We look for the strain along [1-100] under uniaxial stress at which MnSnPN (P3m1) has a transverse strain of 0.13 %, within 0.02 %, and run PBEsol calculations in VASP to find it. For this question, the data set offers runs at -1, -0.5, +0.5 and +1 % and nowhere else.

The search begins at +0.5 %, which gives -0.12 %. So far the result is too low. Because a crystal that is stretched in one direction usually shrinks across it, the next run uses -0.5 % and obtains 0.12 %. This lies within the tolerance, so the search stops.